Which of the crystals that contain nitrogen has the wanted density of states near the Fermi level

The task is to pick from 9 crystals that contain nitrogen the one whose density of states near the Fermi level is 0.23 states/eV per atom, to within 0.02 states/eV per atom. Each candidate in turn is calculated with PBE, using GPAW with local orbitals. All crystal structures had been relaxed with PBEsol before these calculations.

The mean atomic mass of every candidate is known in advance. It is listed below.

```
candidate        mean atomic mass (u)
Al2Ga2AsN3 (Pm)                  38.8
TaW2N3 (P-3m1)                   98.4
TaNb2N3 (P-3m1)                  68.1
ScN (rock salt)                  29.5
AlGaAsN (Pmm2)                   46.4
WMoN2 (P-6m2)                    77.0
MgGaN (P4/nmm)                   36.0
AlGaSbN (Pmm2)                   58.1
GaInAsN (P3m1)                   68.4
```

Earlier results on crystals that contain nitrogen show mean atomic mass and density of states near the Fermi level rising together in most cases. So a higher mean atomic mass points to a higher density of states near the Fermi level.

1. Starting with WMoN2, we obtain 0.51 states/eV per atom.
2. This lies above the target. We move to a lower mean atomic mass and pick Al2Ga2AsN3 (38.8 u). It gives 0.03 states/eV per atom.
3. With a straight line through the last two results, we expect the target near a mean atomic mass of 54.7 u. We take AlGaSbN (58.1 u) and get 0.32 states/eV per atom.
4. The last two results, joined by a straight line, point to a mean atomic mass of about 52.1 u. Nearest among the remaining crystals is AlGaAsN, with 46.4 u. Its result is 0.15 states/eV per atom.

No crystal was found. Judging by the results and the search rule, the wanted mean atomic mass lies between 46.4 u and 58.1 u. Every untried candidate falls outside this window. The nearest value came from AlGaAsN, with 0.15 states/eV per atom.